Screening crystals that contain gallium by band gap

We search 9 crystals that contain gallium for a band gap of 1.73 eV. The tolerance is 0.20 eV. Candidates are calculated one at a time with revPBE in SIESTA. The geometries come from an earlier relaxation with LDA.

We already know the mean atomic mass of every candidate. It is listed below:

| candidate | mean atomic mass (u) |
|---|---|
| AlGaO3 (R32) | 28.94 |
| Al2GaInS6 (R3) | 43.09 |
| La2TiGaO6 (P4/mmm) | 49.14 |
| Mg2Sc2AlGaO8 (Pm) | 25.94 |
| Ga3InCu4O8 (C2/m) | 44.14 |
| AlGa4P5 (R3m) | 46.07 |
| Ga2BiAs (R3m) | 105.84 |
| Al2GaInO6 (P-3m1) | 33.45 |
| Al2Ga2InAs5 (R3m) | 68.28 |

Among crystals that contain gallium, a higher mean atomic mass mostly goes with a smaller band gap. Earlier results show this. It guides which candidate to try next.

First candidate: Ga2BiAs, with a band gap of 0.00 eV.

We are below the target. We pick a crystal with a lower mean atomic mass. That is Al2Ga2InAs5, with 68.28 u, and it gives 0.64 eV.

The result is too low. AlGa4P5 has a lower mean atomic mass, namely 46.07 u. It comes out at 1.61 eV.

This is the crystal we were looking for. Its result matches the target, 1.73 eV.